At which biaxial strain in the (100) plane does SnSiO4 (P2_1) have a density of 3.144 g/cm³, within 0.006 g/cm³? To find out, we run PBE calculations in VASP at several settings. Here the available settings are -1.6, -0.8, 0, +0.8 and +1.6 %, and results exist for no others.

At +0.8 %, the first run gives a value of 3.170 g/cm³.
As the value we have is too high, we use the fact that stretching a crystal usually lowers its density to decide where to go next. This points to +1.6 %, for which the calculation gives 3.142 g/cm³.
With this result inside the tolerance, the search is finished.
By interpolation between the runs, the exact target of 3.144 g/cm³ corresponds to about +1.543 %.